The aim here is a mean nearest-neighbour distance of 2.388 Å for Al3GaInP5 (R3m), to within 0.001 Å, by adjusting the biaxial strain in the (0001) plane. Each trial is a calculation with r2SCAN in VASP 6.6.1. Only the following settings can be computed: 0, +1.2, +2.4 and +3.6 %.

Starting at +3.6 %, the calculation returns 2.392 Å.

The value so far is too high. Since stretching a crystal usually moves its atoms apart, the next setting to try is +2.4 %, on the side this points to. It gives 2.388 Å.

This is close enough to the target of 2.388 Å, so the search stops after two runs.